**Finding the biaxial strain in the (001) plane at which SiO2 (rutile) reaches a wanted basal-plane lattice thermal conductivity at 300 K**

For SiO2 (rutile), we ask which biaxial strain in the (001) plane gives a basal-plane lattice thermal conductivity at 300 K of 103 W/(m K), with a tolerance of 4 W/(m K), and answer it with PBEsol runs in VASP 6.6.1. Runs can be performed at -3, -1.5, 0, +1.5 and +3 %, but not at any intermediate setting.

A first run at +3 % gives 32 W/(m K). Our first choice was an extreme setting, and its result was too low. All remaining candidates therefore lie on one side, and 0 % comes next, with a result of 65 W/(m K). By a linear estimate the target lies near −3.5 %. The nearest setting we can use is −3 %, which gives 104 W/(m K). This matches the target of 103 W/(m K) within the tolerance, so the search ends.